**Finding the biaxial strain in the (100) plane that gives GdCuSb2 (P4/nmm) the wanted density**

Task: find the biaxial strain in the (100) plane at which the density of GdCuSb2 (P4/nmm) reaches 8.300 g/cm³, within 0.005 g/cm³. We answer this with CHGNet 0.3.0 calculations in the chgnet package. The available settings are -1.5, -1, -0.5 and 0 %. No other values can be used.

We start at 0 %. The result is 8.265 g/cm³. The value so far is too low. Since stretching a crystal usually lowers its density, we move to -0.5 %. It gives 8.299 g/cm³. We are close enough to 8.300 g/cm³ now, so we stop. In total we made two runs.